The question was which of 10 crystals of three elements had a minimum direct gap of 2.5 eV, within 0.1 eV. It was answered by PBEsol+D3(BJ) calculations in Quantum ESPRESSO, one candidate after another.

Values of the mean nearest-neighbour distance were available from earlier calculations for all candidates. They are collected in the table below.

```
candidate         structure  mean nearest-neighbour distance (Å)
B3As2P                 Imm2                               1.9778
SrGeO3     cubic perovskite                               2.0472
GaAlN2                P-4m2                               1.8986
LaAlO3                 R-3c                               2.0061
Al2AsP                 P3m1                               2.3737
Mg4Te3Se               Pmm2                               2.6517
GaAlSb2               P-4m2                               2.6256
Cd4Te3Se               Pmm2                               2.6977
SiC2N4                Pn-3m                               1.2739
BaLiH3     cubic perovskite                               2.1000
```

For crystals of three elements, earlier results indicated that the minimum direct gap is mostly smaller where the mean nearest-neighbour distance is larger. This was used to pick candidates. First, LaAlO3 was calculated, giving 3.9 eV. Since the value was too high, Al2AsP was calculated next, as its mean nearest-neighbour distance of 2.3737 Å was larger. The result was 1.9 eV. A straight line through the last two results put the target at a mean nearest-neighbour distance of about 2.2634 Å. Of the crystals left, BaLiH3 came nearest (2.1000 Å), and it gave 2.5 eV. The search ended here, since this crystal was the one being looked for.